## Finding the biaxial strain in its plane at which TaTe2 (single layer) reaches a set maximum zone-centre phonon frequency without LO shift

Problem: at which biaxial strain in its plane does the maximum zone-centre phonon frequency without LO shift of TaTe2 (single layer) reach 205.67 cm⁻¹, within 1.00 cm⁻¹? Calculations with LDA in GPAW answer this. Only the following settings are available: 0, +1.5, +3 and +4.5 %.

To begin, +4.5 % is tried, giving 188.76 cm⁻¹.

Result of the first run: too low, at an extreme setting. That leaves the settings on one side only. Next: +3 %, which gives 197.48 cm⁻¹.

From the last two runs, a linear estimate gives about +1.6 %. Of the settings available, +1.5 % is nearest: 205.69 cm⁻¹.

The run at +1.5 % gives 205.69 cm⁻¹ and so meets the target. The search needed three runs.